# Selecting from crystals with the zinc-blende structure by maximum zone-centre phonon frequency without LO shift

We calculate the maximum zone-centre phonon frequency without LO shift of 11 crystals with the zinc-blende structure one after another, with PBEsol in the unnamed plane-wave code, until one lands within 20.00 cm⁻¹ of 120.67 cm⁻¹. From earlier calculations, the candidates have the following bulk moduli:

| candidate | bulk modulus (GPa) |
|---|---|
| InSb | 43 |
| GaN | 188 |
| GaAs | 69 |
| MgO | 120 |
| AlN | 200 |
| AlAs | 72 |
| AlP | 87 |
| CuS | 99 |
| CuTe | 66 |
| HgTe | 42 |
| MoC | 255 |

For crystals with the zinc-blende structure, earlier results link a higher bulk modulus to a higher maximum zone-centre phonon frequency without LO shift in most cases. The search uses this to pick candidates.

The first candidate is CuTe, with a maximum zone-centre phonon frequency without LO shift of 193.53 cm⁻¹. That is too high, so the next candidate has a lower bulk modulus: HgTe, at 42 GPa. It gives 108.88 cm⁻¹. The result matches the target of 120.67 cm⁻¹ within the tolerance. This is the crystal the search looks for.